To find a transverse speed of sound of 3.770 km/s within 0.090 km/s among 15 crystals that contain indium, candidates are calculated one at a time with PET-MAD-S 1.6 in UPET 0.3.1.

From earlier calculations, the candidates have the following mean nearest-neighbour distances.

| candidate | mean nearest-neighbour distance (Å) |
|---|---|
| InCuSeS (Pmm2) | 2.389 |
| In2BN3 (Cmc2_1) | 1.781 |
| InAg5 (R32) | 2.931 |
| YSc2InN4 (I4/mmm) | 2.301 |
| Ga3In2AuSb6 (P3m1) | 2.684 |
| Ga4InP5 (Cm) | 2.374 |
| ZnAlInTe2S2 (C2) | 2.421 |
| GaIn6P7 (R3m) | 2.511 |
| LiInS2 (P3m1) | 2.408 |
| GaInS3 (P6_3/mmc) | 2.462 |
| InB2Sb3 (Imm2) | 2.378 |
| Y2AlIn5 (I4/mmm) | 3.205 |
| Zr3InN4 (Pm-3m) | 2.310 |
| Al3In3Sb4N2 (P3m1) | 2.348 |
| AlIn5SbAs3PN (P1) | 2.370 |

Among crystals that contain indium, a larger mean nearest-neighbour distance has mostly gone with a lower transverse speed of sound in earlier results. The choice is guided by this. For the first candidate, LiInS2, the transverse speed of sound is 2.144 km/s. Too low. The next candidate has a smaller mean nearest-neighbour distance: In2BN3, at 1.781 Å, gives 3.764 km/s. This is the crystal sought, and the search ends.